Among 10 point defects in crystals that contain zinc, one with a change in volume per atom of 5.9 % within 0.3 % is sought. Candidates are calculated one after the other with LDA using SIESTA. For each candidate, the distance to the site's neighbours has been determined in previous calculations, as summarised in the table below.

```
candidate,crystal structure,defect,mean distance to neighbours (Å)
Mg2ZnCdO4,P3m1,6.25% Cl,2.365
ZnTe,wurtzite,"Si-doped, cell of 36 atoms",2.364
Na2MgZnAs2,P-4m2,"Al-doped, −2% biaxial strain in the (001) plane, cell of 24 atoms",2.772
ZnSnSb2,I-42d,25% Al,2.658
Mg7ZnO8,Cmmm,7.14% Au,2.264
ZnS,zinc blende,"Se-doped, cell of 32 atoms",2.413
Mg5ZnO6,P2/m,8.33% N,2.101
Zn3CdSe2S2,P3m1,16.7% In,2.712
Zn3Cd2Te5,I-4m2,20% I,2.931
ZnSiN2,R3m,14.3% B,1.441
```

For point defects in crystals that contain zinc, previous results suggest that the distance to the site's neighbours and the change in volume per atom tend to rise together: those with a larger distance to the site's neighbours mostly have a larger change in volume per atom. This serves as a guide in the present search.

For ZnSnSb2 with 25% Al, the first crystal considered, the change in volume per atom comes out as −2.9 %. The result is below the target, which points to a crystal with a larger distance to the site's neighbours. For Zn3Cd2Te5 with 20% I, with a distance to the site's neighbours of 2.931 Å, the value obtained is 5.7 %. This crystal is therefore the one that was sought, and the search ends after two runs.